**Finding the thickness of a film with (010) faces that gives NbVO5 (Cm) a desired minimum direct gap**

For NbVO5 (Cm), we searched for the thickness of a film with (010) faces that brings the minimum direct gap to 2.120 eV, allowing a deviation of 0.020 eV, using PBE as implemented in Quantum ESPRESSO. Runs are available at 3.7, 5.6, 7.5 and 9.3 Å and at no other settings.

At 3.7 Å, the starting point, the result is 2.308 eV.

Because the first run was already at a limit of the range and came out too high, the remaining choices all fall on one side. 7.5 Å was next in line and produced 2.115 eV.

That result lies within the tolerance, and no further runs were needed. The search took two runs in total.